The question is which biaxial strain in the (0001) plane brings the maximum zone-centre phonon frequency without LO shift of BN (P-6m2) to 1244 cm⁻¹, within 8 cm⁻¹. It is answered by rev-vdW-DF2 calculations carried out with Quantum ESPRESSO 7.5. Runs are available at -1, 0, +1 and +2 % and at no intermediate or further settings.

The run at 0 % is the first and gives 1350 cm⁻¹.

Because the value is too high and one point does not give the direction, the next run is at +1 %. The result is 1295 cm⁻¹.

From the last two runs, a linear estimate gives roughly +1.9 %. The next run is therefore at +2 %, the nearest possible setting, and gives 1242 cm⁻¹.

Since this is close enough to 1244 cm⁻¹, the search is complete.

All runs described above are summarised in the following table in chronological order.

| strain (%) | max. phonon at Γ, no LO shift (cm⁻¹) |
|---|---|
| 0 | 1350 |
| 1 | 1295 |
| 2 | 1242 |